# Protocol: finding a chosen effective hole mass within a set of crystals that contain tellurium

The task is to find, among 14 crystals that contain tellurium, one with an effective hole mass of 1.532 mₑ ± 0.060 mₑ. Candidates are calculated one after another with PBE+D3(BJ) in Quantum ESPRESSO 7.5. The following values of minimum direct gap come from earlier calculations on the candidates.

```
candidate    structure  minimum direct gap (eV)
BiTeF           P6_3mc                     1.42
Bi4Te3S3            Cm                     0.49
NaSbTe2           P3m1                     0.50
Bi2TeSe2          R-3m                     0.53
In4Te2SeS           Pm                     0.30
Ga2TeSe           P3m1                     0.31
BiSbTeSe2          R3m                     0.34
LaTeCl          P6_3mc                     2.36
Sb4Te3Se3       Pmn2_1                     0.45
ZnPbTe2         P6_3mc                     0.86
Li2TeO3           C2/c                     3.52
Sb2Te2ICl         P3m1                     0.61
BiSbTeSe2         R-3m                     0.31
Al8Te3Se3S2         Pm                     0.92
```

Earlier results for crystals that contain tellurium show that those with a larger minimum direct gap mostly have a larger effective hole mass. This guides the choice of the next candidate.

Candidate 1 is Sb2Te2ICl, giving 0.560 mₑ. The result lies below the target, which points to a larger minimum direct gap. The next candidate is LaTeCl, with 2.36 eV, and it gives 1.543 mₑ. This crystal is the one that was looked for, so the search ends here.